**Search for a wanted Young's modulus among crystals of space group R3m**

Which of 12 crystals of space group R3m has a Young's modulus of 51.22 GPa, within 7.00 GPa? To answer this, the Young's modulus is calculated with PET-OMat-S in UPET for one candidate after another. The table below lists the mean nearest-neighbour distance of every candidate, taken from earlier calculations.

```
candidate    mean nearest-neighbour distance (Å)
ScGaIn3N5                                  2.103
LaCu4Pd                                    2.649
K4BeAsP                                    2.786
Zn5Cd2Te6S                                 2.647
Li2CdSiGe2                                 2.562
NiAgAsCl                                   2.449
Co2Cu2Ag                                   2.548
Ga4In3Sb7                                  2.738
Nb4MoCN4                                   2.189
Al3Ga2As5                                  2.485
TaNb3Co8                                   2.506
MgCd3Hg3Te7                                2.864
```

The selection is guided by a trend seen in earlier results for crystals of space group R3m: a larger mean nearest-neighbour distance mostly comes with a lower Young's modulus.

The search begins with LaCu4Pd. Its Young's modulus is 79.55 GPa. Since the value is too high, the next choice is Ga4In3Sb7, with a larger mean nearest-neighbour distance of 2.738 Å. The result is 54.23 GPa. This crystal meets the requirement, and the search ends here.